Starting from 12 crystals of space group P3m1 that contain phosphorus, candidates were calculated one by one with CHGNet 0.3.0 in the chgnet package to find one with a lattice parameter a of 4.01 Å, within 0.02 Å.

The mean atomic mass of every candidate was already known and is listed below.

| candidate | mean atomic mass (u) |
|---|---|
| AlGa2P3 | 43.23 |
| AlIn3As3P | 78.40 |
| Al3InP4 | 39.96 |
| GaAlP2 | 39.66 |
| Al2In2P3N | 48.82 |
| GaBPN | 31.38 |
| AlInP2 | 50.94 |
| Al2GaP3 | 36.10 |
| Al6AsP5 | 32.64 |
| Ga3AsP2 | 57.67 |
| Ga2InAs2P | 72.51 |
| Al2Ga4P3N3 | 38.98 |

The choice of the next candidate was guided by earlier results for crystals of space group P3m1 that contain phosphorus: in these, a higher mean atomic mass was mostly found together with a larger lattice parameter a. First, AlGa2P3 was calculated, giving 3.89 Å. This was too low, so a crystal with a higher mean atomic mass came next: AlInP2, with a mean atomic mass of 50.94 u. It gave 4.01 Å. This was the crystal that had been looked for, and the search ended after two runs.